The question is which biaxial strain in the (100) plane gives Zr3TiO8 (C222) a minimum direct gap of 2.923 eV, to within 0.005 eV. I answered it with PBEsol calculations in Quantum ESPRESSO. Runs are only available at -2.25, -1.5, -0.75 and 0 %.

The first run, at 0 %, gives 2.975 eV. The value from the first run, at the edge of the available settings, is too high. That leaves one direction only, and −1.5 % gives 2.920 eV. That is within the tolerance, so the search stops here. Between the runs, exactly 2.923 eV corresponds to about −1.418 % by interpolation.